## Finding the share of P replaced by As that gives GaIn3P4 (Amm2) a target longitudinal speed of sound

At what share of P replaced by As does the longitudinal speed of sound of GaIn3P4 (Amm2) reach 4.45 km/s, to within 0.04 km/s? This is answered with a series of PBEsol calculations in the unnamed plane-wave code. Only the settings 0, 25, 50, 75 and 100 % are available for runs in this workflow.

We start at 50 %, which gives 4.53 km/s. Too high. A single run cannot indicate the direction of change, so we try 0 % next, which gives 5.03 km/s.

That step was in the wrong direction. A run at 75 % instead returns 4.32 km/s. No setting meets the tolerance. The target of 4.45 km/s lies between the results for the neighbouring settings 50 % and 75 %, but neither is close enough. The nearer is 50 %, at 4.53 km/s. A straight line between the two results reaches the target at about 60 %.